We search 8 crystals of space group P4mm for one with an elastic constant C13 of 81 GPa, within 2 GPa, and calculate the elastic constant C13 with MACE-MPA-0+D3(BJ) in MACE for one candidate at a time. The following table collects the volume per atom of the candidates from earlier calculations.

| candidate | volume per atom (Å³) |
|---|---|
| BaCaTi2O6 | 12.4 |
| Ba2TaGaN4 | 16.3 |
| Ca2TaGaN4 | 13.8 |
| CdPbO2 | 17.9 |
| CaTi3Pb2O9 | 12.4 |
| MgPbO2 | 17.0 |
| ZnSnO2 | 16.5 |
| TiSnPb2O6 | 13.4 |

Earlier results for crystals of space group P4mm show that those with a larger volume per atom mostly have a lower elastic constant C13, and this guides the choice.

The first candidate is Ba2TaGaN4, and its elastic constant C13 comes out at 66 GPa.

Too low. We therefore turn to TiSnPb2O6, whose volume per atom is smaller at 13.4 Å³, and obtain 80 GPa.

The result identifies this crystal as the one sought, which completes the search.